**A target ionisation energy among films that contain cadmium**

Which of 8 films that contain cadmium has an ionisation energy of 5.60 eV, within 0.02 eV? The ionisation energy is calculated with RPBE in GPAW, one candidate at a time. The calculations start from structures already relaxed with PBE. The table lists the band gap for each candidate, taken from earlier calculations.

| candidate | crystal structure | film | band gap (eV) |
|---|---|---|---|
| CdF2(111) | fluorite | 15.8 Å | 3.2 |
| HgCdSe2(11-20) | P3m1 | 8.8 Å | 1.2 |
| MgCd2Te3(11-20) | P3m1 | 9.3 Å | 1.8 |
| ZnCdSe2(11-20) | R3m | 16.8 Å | 1.3 |
| Cd2AsCl(11-20) | P3m1 | 4.5 Å | 1.9 |
| Zn2CdS3(100) | I-4m2 | 3.9 Å | 2.6 |
| CdSb4(001) | P2_1/c | 4.5 Å | 0.5 |
| ZnCdO2(11-20) | P3m1 | 6.9 Å | 1.0 |

Among films that contain cadmium, a larger band gap mostly goes with a higher ionisation energy, according to earlier results. The choice of candidate follows this.

1. The first candidate is CdF2(111), and its ionisation energy comes out as 8.09 eV.
2. Too high, so the search moves to a smaller band gap. ZnCdSe2(11-20), at 1.3 eV, gives 5.58 eV.

That meets the target: ZnCdSe2(11-20), with 5.58 eV, found in two runs.